Search across crystals of space group Cc that contain oxygen for a given effective hole mass

The aim is to find, among 9 crystals of space group Cc that contain oxygen, one with an effective hole mass of 1.92 mₑ within 0.08 mₑ. Candidates are calculated one by one using r2SCAN in VASP 6.6.1. Each candidate's band gap has already been calculated. The values are summarised in the table below.

| candidate | band gap (eV) |
|---|---|
| Na4PbO3 | 2.43 |
| Na4GeO3 | 2.26 |
| NbVO5 | 2.34 |
| Mg2GeSnO6 | 2.70 |
| TiGeN2O | 2.96 |
| TiRuO3 | 1.01 |
| MgZn3O4 | 1.84 |
| Na4SnO3 | 2.14 |
| Mg2TiGeO6 | 4.28 |

Earlier results for crystals of space group Cc that contain oxygen show that those with a larger band gap mostly have a larger effective hole mass, and this guides the choice of the next candidate. The search starts with NbVO5. Its effective hole mass comes out at 2.60 mₑ. As the value exceeds the target, a crystal with a smaller band gap is chosen next. This is MgZn3O4, at 1.84 eV, and the result is 0.80 mₑ. A straight line through the last two results puts the target at a band gap of about 2.15 eV. Of the remaining candidates, Na4SnO3 comes closest (2.14 eV), and it gives 1.95 mₑ. This is the crystal the search was looking for, so it ends here.